### Finding the thickness of a film with (001) faces that gives TiW (P2_1/m) a target density of states near the Fermi level

At which thickness of a film with (001) faces does the density of states near the Fermi level of TiW (P2_1/m) come to 1.31 states/eV per atom, within 0.02 states/eV per atom? To answer this, PBE calculations are run in SIESTA at several settings. The crystal structures used here were relaxed beforehand with PBEsol. Calculations are possible at 5.1, 10.3, 15.4 and 20.5 Å. Settings in between these values are not covered.

At 5.1 Å, the first calculation gives 1.93 states/eV per atom.

With the first run at the edge of the available settings already too high, the search can only continue in one direction. It proceeds to 15.4 Å, where the result is 1.32 states/eV per atom.

That is close enough to the target of 1.31 states/eV per atom, and the search stops after two runs.